The objective was an elastic constant C13 of 22 GPa, within 5 GPa, from one of 13 crystals of four elements. Candidates were calculated one after another in SevenNet with SevenNet-l3i5. The volume per atom of each candidate was already known from earlier calculations and is listed below.

```json
[
  {"candidate": "BaCaHf2O6 (P4/mmm)", "volume per atom (Å³)": 14.3},
  {"candidate": "ScAlGa2N4 (P-42m)", "volume per atom (Å³)": 12.2},
  {"candidate": "GaCdBiTe (R3m)", "volume per atom (Å³)": 35.0},
  {"candidate": "SrHf2PbO6 (P4/mmm)", "volume per atom (Å³)": 14.3},
  {"candidate": "Zr2SiGeO8 (I-4)", "volume per atom (Å³)": 10.5},
  {"candidate": "LaYCu2Sb4 (P4mm)", "volume per atom (Å³)": 24.1},
  {"candidate": "Ba2TaAlO6 (P4/mmm)", "volume per atom (Å³)": 13.3},
  {"candidate": "GeSnPbC (P3m1)", "volume per atom (Å³)": 22.8},
  {"candidate": "CaZnSn2O6 (R3)", "volume per atom (Å³)": 12.9},
  {"candidate": "KLi2AsO4 (I-42m)", "volume per atom (Å³)": 13.1},
  {"candidate": "Sr2CaRu3O9 (P4/mmm)", "volume per atom (Å³)": 12.5},
  {"candidate": "In2CdGeO6 (P-6m2)", "volume per atom (Å³)": 13.6},
  {"candidate": "Al3CoNiPt (P4mm)", "volume per atom (Å³)": 12.9}
]
```

Earlier results for crystals of four elements showed that those with a larger volume per atom mostly had a lower elastic constant C13. This trend was used to choose the next candidate.

Run one was done for GeSnPbC and gave 30 GPa.

Since the value exceeded the target, LaYCu2Sb4 was chosen for its larger volume per atom of 24.1 Å³. The result was 50 GPa.

With LaYCu2Sb4, the value moved away from the target even though the volume per atom suggested otherwise. The search continued with this in mind. To bring the value down, a larger volume per atom was needed. GaCdBiTe, at 35.0 Å³, was calculated and returned 24 GPa.

The result met the target of 22 GPa within the tolerance, so this was the crystal being sought.